The question is which pressure gives TiFe (CsCl type) a Fermi velocity of 4.21 ×10⁵ m/s, to within 0.01 ×10⁵ m/s, and it is answered by PW91 calculations in SIESTA 5.4.2. Before these calculations, the structures were relaxed with PBE, which is not the method used for the values themselves. Here the available settings are 0, 2, 4 and 8 GPa, and results exist for no others.

The search opens with a run at 0 GPa, which gives 4.07 ×10⁵ m/s. We started at one end of the available settings, and the value there is too low. Only the settings on the opposite side can help, so the next run uses 2 GPa and yields 4.14 ×10⁵ m/s. On a straight line through the last two points, the target lies at about 4.0 GPa. The closest setting we can use is 4 GPa, and there the result is 4.22 ×10⁵ m/s. That is close enough to the target, and the search is complete after three runs.